## Which of the sheets that contain sulfur meets a set interlayer binding energy

Among 14 sheets that contain sulfur, we look for an interlayer binding energy of 0.2660 J/m² within 0.0030 J/m². Candidates are run one after another with rev-vdW-DF2 in VASP. Known values of the layer spacing, taken from earlier calculations, are given for all candidates in the table.

```
candidate                            form  layer spacing (Å)
GeBiSbS4           turned 180°, S over Ge              12.86
NbS2                   parallel, S over S               6.50
WTeS               turned 180°, S over Te               7.22
GaInS2          parallel, S over a hollow               8.00
MgSiS3                parallel, S over Si               9.02
GeSb2Te3S            parallel, Te over Sb              13.87
TaS2                turned 180°, S over S               6.48
WS2                 turned 180°, S over S               6.76
Ge2Sb2S5   turned 180°, S over a deeper S              15.53
NiSO                turned 180°, O over S               4.28
SnBiSbS4   turned 180°, S over a deeper S              12.69
Bi2S3                 parallel, S over Bi               9.50
GaS          turned 180°, S over a hollow               7.71
GeSb2S4            turned 180°, S over Ge              12.83
```

The choice is guided by earlier results for sheets that contain sulfur: where the layer spacing is larger, the interlayer binding energy is mostly higher as well.

First up is GeSb2Te3S: 0.3110 J/m². Above target, so we choose a smaller layer spacing. SnBiSbS4 (12.69 Å) gives 0.2965 J/m². The linear estimate from the last two results is a layer spacing of about 10.21 Å. Bi2S3, with 9.50 Å, is nearest among those left and gives 0.2637 J/m². This crystal is the one sought, so the search ends after three runs.